At which thickness of a film with (110) faces does the minimum direct gap of MgO (rock salt) reach 2.52 eV, within 0.02 eV? LAK calculations in VASP answer this. All crystal structures are those relaxed with PBEsol before the present runs. Calculations are available only at 4.5, 7.4, 10.4 and 13.4 Å.

At 4.5 Å, the starting point, the result is 1.76 eV.

A value below the target at the end of the range leaves only one direction open. The run with 10.4 Å comes next and gives 2.52 eV.

The result meets the target of 2.52 eV within the tolerance. The search is complete.